We search 12 crystals that contain zinc for a minimum direct gap of 1.25 eV, within 0.10 eV. Each candidate needs its own calculation. These use rSCAN in GPAW. The crystal structures were relaxed beforehand with PBEsol. We already have the mean atomic mass of each candidate. The table shows these values.

```
candidate          mean atomic mass (u)
Zn4SeS3 (P3m1)                       55
MgZnCd2Te4 (P3m1)                   103
ZnO (rock salt)                      41
Zn3CdSe4 (Pm)                        78
ZnAl2Se4 (spinel)                    62
ZnCd2SeS2 (Imm2)                     72
ZnSnAs2 (I-42d)                      83
Zn2CdSe3 (P3m1)                      80
ZnTe (wurtzite)                      96
LuZnAgP2 (P3m1)                      82
ZnHgTeSe (P3m1)                     118
MgZnO2 (P4/mmm)                      30
```

Earlier results for crystals that contain zinc show a trend. Those with a higher mean atomic mass mostly have a smaller minimum direct gap. We use this to choose the next candidate.

The first calculation is for ZnAl2Se4. It gives 2.16 eV. The result is above the target. The next candidate should have a higher mean atomic mass. We take ZnSnAs2, whose mean atomic mass is 83 u. It gives 0.33 eV. By a straight line through the last two results, we need a mean atomic mass of about 72 u. ZnCd2SeS2 has 72 u, the nearest value left. Its result is 1.60 eV. A straight line through the last two results puts the target at a mean atomic mass of about 75 u. Of the remaining candidates, Zn3CdSe4 comes nearest, with 78 u. It gives 1.56 eV. Too high. We move to a higher mean atomic mass and choose LuZnAgP2 (82 u). The result is 1.15 eV. This is the crystal we were looking for. The search stops here.